We search for the isotropic strain that gives BaTiO3 (cubic perovskite) a volume per atom of 13.9 Å³ within 0.1 Å³. The volume per atom is calculated with PBE in the unnamed plane-wave code. Only the settings 0, +0.6, +1.2, +1.8, +2.4 and +3 % are available for calculation.

Starting at 0 %, the result is 13.0 Å³.
The search has so far given a value that is too low. We used the fact that a stretched lattice has more volume per atom to choose the next setting. That setting is +1.2 %. The result is 13.5 Å³.
From a straight line through the last two results, the target lies at about +2.16 %. The next run is at +2.4 % and gives 13.9 Å³.
The target is met at +2.4 %, with 13.9 Å³. In total, three runs were made.